Which of 16 crystals of space group R3m has a mean nearest-neighbour distance of 2.497 Å, within 0.030 Å? To find out, we calculate the mean nearest-neighbour distance for one candidate after another with revPBE+D3(BJ) in CP2K. Below, each candidate is shown with its mean atomic mass, known beforehand.

| candidate | mean atomic mass (u) |
|---|---|
| LiGaTe2 | 82.97 |
| Ga4InSb3P2 | 82.09 |
| GePbAs2 | 107.42 |
| SnPbAs2 | 118.94 |
| AlB6P7 | 22.05 |
| BiSbTe3 | 142.71 |
| SiPbAs2 | 96.28 |
| GaAlP2 | 39.66 |
| Ga4InAs3P2 | 68.04 |
| InBAs2 | 68.87 |
| As2Te2S | 87.42 |
| SnPbBiP | 141.47 |
| ZnCdTe2 | 108.25 |
| GaIn6Sb2As5 | 98.34 |
| K4ZnAsP | 46.81 |
| Sb2Te2S | 106.16 |

To pick candidates, we rely on what earlier results for crystals of space group R3m show: those with a higher mean atomic mass mostly also have a larger mean nearest-neighbour distance. For LiGaTe2, the first candidate, the calculation yields 2.580 Å. That is too high, so a crystal with a lower mean atomic mass is next: InBAs2, whose mean atomic mass is 68.87 u. It gives 2.221 Å. A linear estimate based on the last two results points to a mean atomic mass of about 79.71 u. Among the candidates still open, Ga4InSb3P2 (82.09 u) is nearest, giving 2.491 Å. This crystal meets the tolerance, and the search closes after three runs.